Which strain along [0001] under uniaxial stress gives the wanted mean nearest-neighbour distance for LuYO3 (P6_3/mmc)

I looked for the strain along [0001] under uniaxial stress at which LuYO3 (P6_3/mmc) has a mean nearest-neighbour distance of 2.180 Å, within 0.001 Å. The runs used MACE-MPA-0 in MACE. We can only run it at -3.6, -2.4, -1.2 and 0 %.

At 0 %, the result was 2.185 Å. The value is too high. From physics, stretching a crystal usually moves its atoms apart. So the next run uses -1.2 %. The result is 2.180 Å. This lies within the tolerance of the target. The search took two runs.